# Finding the share of Bi replaced by Sb that gives Bi2TeSe2 (single layer) a wanted ionisation energy

Here we search for the share of Bi replaced by Sb that gives Bi2TeSe2 (single layer) an ionisation energy of 5.71 eV, within 0.02 eV, using PBE in GPAW. The choice is limited to 0, 33.3, 50, 83.3 and 100 %, the only settings at which runs can be made.

Start with 50 %: the result is 5.66 eV. Too low. To learn which way to move, we run a second time at 83.3 % and get 5.57 eV.

A linear estimate from the last two runs points to about 32 %, so we run at 33.3 %, the closest setting, and get 5.71 eV. That is close enough to the target of 5.71 eV, and we are done after three runs.